For TaNb3N4 (Pmm2), we search for the share of N replaced by P that gives a lattice parameter c of 5.6943 Å within 0.0300 Å. The calculations use PET-OMat-S in UPET 0.3.1. Calculations are possible at 0, 25, 75 and 100 % and at no intermediate or further settings.

The first run, at 0 %, gives 5.1482 Å. A first result below the target at the outermost setting leaves only one direction open. The search therefore turns to 75 % and finds 5.6788 Å. This is close enough to the target of 5.6943 Å, which ends the search after two runs.